This memo reports a search among 14 crystals that contain zirconium for one with a mean nearest-neighbour distance of 2.59 Å, to within 0.02 Å. Candidates are calculated one after another with MS-PBEl using VASP.

Known values of mean atomic mass for all candidates are given in the following table.

| candidate | structure | mean atomic mass (u) |
|---|---|---|
| ZrTe | Pnma | 109.41 |
| ZrSnO4 | I4_1/a | 45.66 |
| ZrMoN2 | P-6m2 | 53.80 |
| ZrHfN2 | P-6m2 | 74.43 |
| ZrTiCN | R3m | 41.28 |
| Zr2HfAlN | Cmcm | 80.39 |
| Zr3AlN | Cmcm | 62.93 |
| ZrTiNi2Ge2 | P-4m2 | 66.96 |
| ZrNiGe | half-Heusler | 74.18 |
| BaZrO3 | cubic perovskite | 55.31 |
| ZrO2 | P4_2/nmc | 41.07 |
| Ba2ZrTiO6 | P4/mmm | 50.97 |
| Zr3SnO8 | I-42m | 43.36 |
| ZrTiN2 | P-6m2 | 41.78 |

Guided by earlier results for crystals that contain zirconium, where a higher mean atomic mass mostly came with a larger mean nearest-neighbour distance, the search picks candidates accordingly.

ZrSnO4 was calculated first and gives 2.02 Å. Since the result falls short, Zr2HfAlN is chosen for its higher mean atomic mass of 80.39 u. Result: 2.39 Å. With the result too low, the search moves to ZrTe, whose mean atomic mass is 109.41 u, a higher value. It yields 2.87 Å. After three runs, the search ends without a candidate. The guiding rule and the data collected place the required mean atomic mass between 80.39 u and 109.41 u, and no remaining untried candidate lies there. Closest result: Zr2HfAlN, with 2.39 Å.